## The biaxial strain in the (0001) plane at which NbWTe2Se2 (P3m1) attains a given strain normal to the plane

At what biaxial strain in the (0001) plane does the strain normal to the plane of NbWTe2Se2 (P3m1) come to -1.46 %, within 0.10 %? This is settled by calculations with rev-vdW-DF2 in VASP 6.6.1. Runs could be performed at -3, -1.5, +1.5 and +3 % and at no other settings.

The first run, at -1.5 %, gives 0.65 %.

It is known that a crystal that is stretched in a plane usually gets thinner across it. As the current value is too high, the next run uses +1.5 % and gives -0.77 %.

A straight line through the last two runs reaches the target at about +3.0 %. The nearest available setting, +3 %, gives -1.41 %.

This lies within the tolerance, and the search ends after three runs.